## Screening of crystals that contain titanium for a chosen formation energy

The aim is to identify, among 12 crystals that contain titanium, one with a formation energy of -0.545 eV/atom (within 0.090 eV/atom), calculating candidates one after another with PBEsol in VASP 6.6.1.

Earlier calculations provide the mean nearest-neighbour distance of each candidate, as given in the table below.

\begin{tabular}{lr}
\hline
candidate & mean nearest-neighbour distance (Å) \\
\hline
HfTi3CN3 (P4mm) & 2.095 \\
ZrTi2GeO8 (Cmm2) & 1.936 \\
Ti2TaNbO8 (C2/m) & 1.989 \\
TiNbSi3Ge (C222) & 2.558 \\
Li4Ti2SiSnO10 (P-4m2) & 1.824 \\
Hf5TiN6 (P4/mmm) & 2.194 \\
NaTiSnBiO6 (R3) & 2.055 \\
Ti2NbCN2 (P-3m1) & 2.139 \\
Zr2HfTiN2 (Pm) & 2.161 \\
ZrTiGe2 (Pmmn) & 2.645 \\
HfTi4CN4 (R3m) & 2.134 \\
Ti3WO8 (Cmmm) & 1.949 \\
\hline
\end{tabular}

Among crystals that contain titanium, a larger mean nearest-neighbour distance has mostly gone with a higher formation energy in earlier results, and the choice of candidates follows this trend.

1. To begin, Zr2HfTiN2 is taken, giving a formation energy of -1.397 eV/atom.
2. Below target. Next is Hf5TiN6, chosen for its larger mean nearest-neighbour distance (2.194 Å), with the result -1.961 eV/atom.
3. The result for Hf5TiN6 moved away from the target, contrary to the rule of thumb, so the mean nearest-neighbour distance is evidently not all that counts. Since the value falls short, a candidate with a larger mean nearest-neighbour distance comes next. That is ZrTiGe2 (2.645 Å), which gives -0.609 eV/atom.

With -0.609 eV/atom, ZrTiGe2 meets the target after three runs.